The strain along a shortest lattice vector under uniaxial stress is varied for V2O5 (single layer). The aim is a band gap of 2.190 eV, with a tolerance of 0.010 eV. The unnamed code computes each run with PBE. We can run the calculation at -1.5, 0, +1.5 and +3 %, and at no other setting.

We start at 0 %. The result is 2.114 eV. The result falls short of the target. We need a second point to see the trend. At +1.5 %, the value is 2.044 eV. The linear estimate from the last two runs is about −1.6 %. We run the nearest setting, −1.5 %. The result is 2.187 eV. The target of 2.190 eV is met within the tolerance. The search stops here.